At which strain along [001] under uniaxial stress does the mean nearest-neighbour distance of SrS (rock salt) reach 3.0158 Å, to within 0.0006 Å? Calculations with PET-MAD-S 1.6 in UPET answer the question. The available runs cover 0, +1, +2 and +3 % and nothing in between.

Starting from 0 %, the calculation gives 3.0242 Å. An extreme setting was tried first, and the result was too high. The settings on the far side of it do not exist, so the search turns to +2 %. This run gives 3.0156 Å. This result falls inside the tolerance, and the search stops here.